We asked at which pressure the lattice parameter a of La2ScAlO6 (P4/mmm) reaches 5.530 Å, to within 0.003 Å, and answered this with CHGNet 0.3.0 calculations in the chgnet package. Runs could be performed only at 0, 2, 4, 6 and 8 GPa.

At 0 GPa, the first calculation yields 5.547 Å. Our value is too high. We know that pressure usually shortens the lattice parameters, so the next setting to try is 4 GPa, and it yields 5.511 Å. Fitting a straight line to the last two points gives an estimate of about 1.9 GPa. The next run is at the nearest available setting, 2 GPa, and gives 5.529 Å. That result lies within the tolerance, so the search stops after three runs.

The table below lists all runs described above, in the order in which they were carried out.

| pressure (GPa) | a (Å) |
|---|---|
| 0 | 5.547 |
| 4 | 5.511 |
| 2 | 5.529 |